Searching among crystals of space group R3m for a crystal with a prescribed c-axis phonon-limited hole mobility at 300 K

The aim of this numerical experiment is to find, among 10 crystals of space group R3m, one whose c-axis phonon-limited hole mobility at 300 K is 57 cm²/(V s) within 6 cm²/(V s). The c-axis phonon-limited hole mobility at 300 K is calculated with r2SCAN in VASP, one candidate at a time. For the mobility, the bands were fitted to HSE06 in VASP, and the electron–phonon couplings come from a GGA in Quantum ESPRESSO.

The following table lists the band gap of each candidate, as known from earlier calculations.

<table>
<tr><th>candidate</th><th>band gap (eV)</th></tr>
<tr><td>MgZnS2</td><td>3.041</td></tr>
<tr><td>SrSbH</td><td>0.612</td></tr>
<tr><td>MgZnSe2</td><td>2.236</td></tr>
<tr><td>Al2GaInN4</td><td>1.434</td></tr>
<tr><td>Al2AsP</td><td>1.721</td></tr>
<tr><td>BaPH</td><td>1.079</td></tr>
<tr><td>SrAsH</td><td>0.986</td></tr>
<tr><td>BaSbH</td><td>0.654</td></tr>
<tr><td>Ga2AsP</td><td>1.445</td></tr>
<tr><td>ZnAlAsS</td><td>1.814</td></tr>
</table>

Among crystals of space group R3m, a larger band gap has in earlier results mostly gone together with a lower c-axis phonon-limited hole mobility at 300 K. The search uses this to decide which candidate to try.

The first candidate is Ga2AsP, for which the c-axis phonon-limited hole mobility at 300 K comes out as 171 cm²/(V s). The result is above the target, so we continue with MgZnS2, a candidate with a larger band gap (3.041 eV), and obtain 9 cm²/(V s). Because the last result is too low, we move to MgZnSe2, whose band gap of 2.236 eV is smaller. The calculation yields 19 cm²/(V s). To raise the value toward the target, a crystal with a smaller band gap is chosen next: ZnAlAsS, at 1.814 eV, which gives 33 cm²/(V s). This is too low, so the next candidate should have a smaller band gap. We choose Al2AsP, whose band gap is 1.721 eV, and obtain 67 cm²/(V s). The search ends here without a match. Judging from the results so far and the rule that guided the selection, the sought crystal should have a band gap between 1.721 eV and 1.814 eV, yet none of the untried candidates falls within that interval. The closest result was that of Al2AsP, with 67 cm²/(V s).